Which of 10 crystals of space group Pm-3n reaches a lattice parameter a of 4.780 Å, within 0.020 Å? We answer this with LDA in VASP, calculating one candidate at a time.

We already know the mean atomic mass of every candidate, as the following table shows.

| candidate | mean atomic mass (u) |
|---|---|
| Ta3Sb | 166.15 |
| Ta3Al | 142.46 |
| V3Au | 87.45 |
| V3Pt | 86.98 |
| NiMo3 | 86.64 |
| V3Ni | 52.88 |
| V3Pd | 64.81 |
| GaMo3 | 89.39 |
| Zr3Au | 117.66 |
| AgMo3 | 98.93 |

This trend holds for crystals of space group Pm-3n in earlier results: as the mean atomic mass gets higher, the lattice parameter a mostly gets larger. It guides which candidate comes next.

First, we calculate V3Ni and obtain 4.570 Å.

Too low, so we choose V3Pt, whose mean atomic mass is higher at 86.98 u. Its result is 4.720 Å.

A linear estimate from the last two results places the target near a mean atomic mass of 100.62 u. The closest remaining candidate is AgMo3, at 98.93 u, which yields 4.957 Å.

A linear estimate through the last two results gives a mean atomic mass of about 90.01 u for the target. GaMo3, at 89.39 u, comes closest among those left and yields 4.888 Å.

To bring the value down, the next candidate is V3Au, with a lower mean atomic mass of 87.45 u. It gives 4.769 Å.

V3Au meets the target with 4.769 Å, after five runs.